This section describes a search among 11 films with (010) faces for a minimum direct gap of 3.8 eV, within a tolerance of 0.1 eV. Each candidate was calculated in turn with r2SCAN as implemented in VASP. The table below gives the mean nearest-neighbour distance for each candidate, as obtained in earlier calculations.

```
candidate        crystal structure    film  mean nearest-neighbour distance (Å)
Al2GaInSb4(010)                 Cm   6.6 Å                                 2.68
Zn5HgTe6(010)                   Cm  13.0 Å                                 2.63
MgCd2C3N6(010)                C2/m  15.5 Å                                 1.49
PbSO3(010)                  P2_1/m   5.4 Å                                 1.70
BiSI(010)                     Pnma   8.3 Å                                 2.68
InCuSeS(010)                    Cc  11.9 Å                                 2.35
ZnInAgTe3(010)                  Cm   8.9 Å                                 2.67
MgSiN2(010)                 Pna2_1  12.9 Å                                 1.79
KSb2(010)                     C2/m   8.4 Å                                 3.05
AlIn2SbP2(010)                Imm2  10.7 Å                                 2.52
Al3AsP2(010)                  Imm2  17.6 Å                                 2.36
```

In earlier results for films with (010) faces, the mean nearest-neighbour distance and the minimum direct gap mostly move in opposite directions, so that a larger mean nearest-neighbour distance goes with a smaller minimum direct gap. We use this to pick candidates.

A first calculation for KSb2(010) gives 0.5 eV.

This is too low, so the next candidate should have a smaller mean nearest-neighbour distance. We chose PbSO3(010), with a mean nearest-neighbour distance of 1.70 Å, which gives 3.8 eV.

That matches the target of 3.8 eV, so this is the crystal sought, found after two runs.